Worked example: finding the biaxial strain in the (110) plane at which Si (diamond) reaches a chosen in-plane stress

In this exercise we ask at which biaxial strain in the (110) plane the in-plane stress of Si (diamond) reaches -1.317 GPa, within 0.200 GPa. We answer it with CHGNet 0.3.0 calculations in the chgnet package. For this exercise, a calculation can be done at -1.5, -0.75, +0.75 and +1.5 %, but not in between or beyond these values.

The first run, at -1.5 %, gives -2.173 GPa.

With the result too low, we use a piece of physics: more stretching needs more tensile stress. That puts the next setting at -0.75 %, and the calculation gives -1.326 GPa. This is within the tolerance, so the search ends here.